Here is a search problem. Which of these 13 crystals of space group P3m1 that contain sulfur has a minimum direct gap of 0.33 eV to within 0.08 eV? We answer it with Quantum ESPRESSO at the AM05 level, one candidate after another. Here is the volume per atom of each candidate, taken from earlier calculations.

| candidate | volume per atom (Å³) |
|---|---|
| MgHgS2 | 24.226 |
| Be3HgSeS3 | 17.393 |
| MgZn3S4 | 20.055 |
| MgZnS2 | 20.974 |
| Be2Hg2SeS3 | 20.326 |
| Cd3HgSeS3 | 26.096 |
| Zn2Hg2SeS3 | 23.202 |
| Mg3HgSeS3 | 24.382 |
| ZnBeS2 | 16.748 |
| Zn3HgSeS3 | 21.550 |
| Mg2Hg2SeS3 | 25.108 |
| MgCdS2 | 23.920 |
| CdZnS2 | 22.057 |

This trend holds for crystals of space group P3m1 that contain sulfur in earlier results: a larger volume per atom mostly comes with a smaller minimum direct gap. It helps us decide which candidate to try.

1. As a first try we take Be2Hg2SeS3. The calculated minimum direct gap is 0.46 eV.
2. Too high a result points to a larger volume per atom, and MgZnS2, at 20.974 Å³, is calculated next, yielding 2.42 eV.
3. The result for MgZnS2 moved away from the target, against the rule of thumb. So the volume per atom is not all that counts here. Since the result exceeds the target, the next candidate has a larger volume per atom. This is Cd3HgSeS3 (26.096 Å³), which gives 0.31 eV.

The result is close enough, so the search can stop here with this crystal.